To see where the mean nearest-neighbour distance of TiCu (P4/nmm) comes to 2.5845 Å within 0.0030 Å, I varied the biaxial strain in the (001) plane and calculated each case with PBEsol in VASP 6.6.1. Runs are possible only at 0, +1, +2 and +3 %.

The first calculation was at 0 %. It came out at 2.5655 Å. The last result was too low, and since stretching a crystal usually moves its atoms apart, +2 % was the sensible next setting. That run gave 2.5894 Å. With 0 % and +2 % on either side of the target, the next run was at +1 %. It gave 2.5768 Å. I could not find a setting within the tolerance. The target, 2.5845 Å, lies between what I got for +1 % and for +2 %, which are next to each other in the list. +2 % is closer, with 2.5894 Å, and linear interpolation suggests the target would be reached near +1.6 %.